Finding the thickness of a film with (10-10) faces that gives ZnSe (wurtzite) the wanted mean nearest-neighbour distance

We look for the thickness of a film with (10-10) faces that gives ZnSe (wurtzite) a mean nearest-neighbour distance of 2.426 Å, within 0.002 Å. Each run is a PBE calculation in GPAW 26.7.0. The available settings are 3.5, 7, 10.5 and 14 Å. No other values can be used.

First we calculate at 3.5 Å. This gives 2.402 Å.

Our first run took an end setting. The value came out too low. So we can only move in one direction. We try 10.5 Å and get 2.426 Å. The result is within the tolerance. The search is done.